Among 11 crystals that contain chlorine, a crystal with an electronic permittivity of 3.087, within 0.080, is sought. Candidates are calculated one after another with PBEsol, using VASP. Values of the minimum direct gap from earlier calculations are available for all candidates and are collected below.

```
candidate   structure  minimum direct gap (eV)
Na2PtCl6        Fm-3m                     1.55
KIn2Cl3          Immm                     2.03
CsS3Cl            R3m                     1.76
Ba2CuClO2        R-3m                     2.29
PbClF          P4/nmm                     3.36
Ca3PCl3         Pm-3m                     1.66
Ca2NCl           R-3m                     2.24
Li4BrCl3         C2/m                     5.50
Cs2NaLaCl6      Fm-3m                     4.99
KClO3             R3m                     5.02
Na4TlBrCl4       R-3m                     3.84
```

In earlier results for crystals that contain chlorine, the minimum direct gaps and electronic permittivities mostly move in opposite directions: a larger minimum direct gap goes with a lower electronic permittivity. The search draws on this. For Ca3PCl3, the first candidate, the result is 4.656. This is above the target, so a crystal with a larger minimum direct gap is taken next. The choice is Cs2NaLaCl6, whose minimum direct gap is 4.99 eV, and it gives 2.798. The result lies below the target. Moving to a smaller minimum direct gap, the next candidate is Na4TlBrCl4 (3.84 eV), which gives 3.064. This satisfies the tolerance, so the crystal is the one sought. The search required three runs in total.